## Matching a target band gap within crystals that contain sulfur

Among 16 crystals that contain sulfur, we look for a band gap of 2.17 eV, within 0.08 eV, and run HSE06@PBE in GPAW 26.7.0 on one candidate at a time. Before these calculations, we relax the crystal structures with PBE. For every candidate, we know the mean atomic mass in advance, as the table shows.

```
candidate           mean atomic mass (u)
ZrSeS (R3m)                         67.4
Zr2As3PS12 (Pm)                     45.7
ZrSiGeS6 (P2)                       42.7
KNbSO2 (P4mm)                       39.2
Tl3SbS4 (I-43m)                    107.9
Pb2TeS (C2/m)                      143.5
MgCdTeS (Cm)                        74.1
Mg4ZnCd3Se3S5 (Cm)                  56.1
Zn3CdSe2S2 (P3m1)                   66.3
CdS (rock salt)                     72.2
LiYS2 (R-3m)                        40.0
Li2ZnSnS4 (I-42m)                   40.8
K8Se3S (Pm-3m)                      48.5
BaMgS2 (R-3m)                       56.4
MgSnPb4Se5S (Pm)                   116.6
Be3HgS4 (Cm)                        44.5
```

Earlier work on crystals that contain sulfur shows the band gap mostly falling as the mean atomic mass rises, so candidates with a higher mean atomic mass are expected to have a smaller band gap.

KNbSO2 comes first and gives 3.10 eV. Since the value lies above the target, we choose a higher mean atomic mass and calculate MgCdTeS (74.1 u), which gives 2.18 eV. With this result the search finds its crystal and stops after two runs.